What pressure puts the density of YNiSb (half-Heusler) at 7.49 g/cm³? Within 0.01 g/cm³ is good enough. We try settings one by one with PBEsol in GPAW. We can't pick any setting we like. We can run at 0, 1, 2 and 3 GPa, and only there.

Let's begin at 0 GPa. We get 7.28 g/cm³. Right now we are too low. Here is the physics: pressure raises the density. That points to 1 GPa. The result is 7.35 g/cm³. Draw a straight line through the last two runs. It hits the target at about 3.0 GPa. The nearest setting we can use is 3 GPa. There we get 7.49 g/cm³. This one is within the tolerance. So we are finished. It took three runs.